### The minimum direct gap of crystals that contain nitrogen: selection of a crystal with the wanted value

From 12 crystals that contain nitrogen, a crystal with a minimum direct gap of 3.282 eV, within 0.200 eV, is to be found. Candidates are calculated singly with LDA in SIESTA 5.4.2. The crystal structures were relaxed with PBEsol before these calculations.

For each candidate, the known mean atomic mass is given in the following table.

| candidate | structure | mean atomic mass (u) |
|---|---|---|
| LiH2N | I-4 | 6 |
| AlB3N4 | P3m1 | 14 |
| Si3Ge3N8 | P-6 | 30 |
| Sc4InN5 | C2/m | 36 |
| HfSi2N4 | P2_1/m | 42 |
| Si3N4 | P6_3/m | 20 |
| ZnSiN2 | R3m | 30 |
| YSc3InN5 | Cm | 41 |
| Al4GaN5 | R-3m | 25 |
| Al3Ga2As4N | I-4m2 | 53 |
| KLi3H8N4 | I-4 | 8 |
| AlNO4 | P2_1 | 17 |

Among crystals that contain nitrogen, a higher mean atomic mass has mostly been found together with a smaller minimum direct gap in earlier calculations, and the search is guided accordingly. The first candidate is Al3Ga2As4N, with a minimum direct gap of 0.392 eV. Too low. A lower mean atomic mass is chosen next, that of Si3Ge3N8 (30 u), which yields 3.289 eV. Si3Ge3N8 meets the target of 3.282 eV with 3.289 eV, after two runs.